**Screening the maximum zone-centre phonon frequency without LO shift of crystals of four elements**

Which of 11 crystals of four elements reaches a maximum zone-centre phonon frequency without LO shift of 225 cm⁻¹, to within 10 cm⁻¹? Candidates are calculated in turn with PBE+D3(BJ) in VASP.

Earlier calculations provide the mean nearest-neighbour distance of all candidates, as summarized below.

| candidate | structure | mean nearest-neighbour distance (Å) |
|---|---|---|
| ZnHgSbI | P3m1 | 2.7206 |
| GaTlTeSe | R3m | 2.6645 |
| TiCdCl2O2 | Pmm2 | 2.1624 |
| PtSnSe2S2 | C2/m | 2.4843 |
| In4Te2SeS | P3m1 | 2.7225 |
| ZnCdAsCl | R3m | 2.4886 |
| Ga4In4Se5S3 | P3m1 | 2.5246 |
| SnPbAsP | R3m | 2.5929 |
| LiInPCl | R3m | 2.4727 |
| HfTiSe3S | P3m1 | 2.5626 |
| LiAsNF | R3m | 1.8902 |

The choice is guided by earlier results for crystals of four elements: in these, a larger mean nearest-neighbour distance mostly comes with a lower maximum zone-centre phonon frequency without LO shift.

LiInPCl comes first and gives 323 cm⁻¹.

This is too high, so a crystal with a larger mean nearest-neighbour distance is next: GaTlTeSe, with 2.6645 Å. It gives 229 cm⁻¹.

This is the crystal that matches 225 cm⁻¹, found after two runs.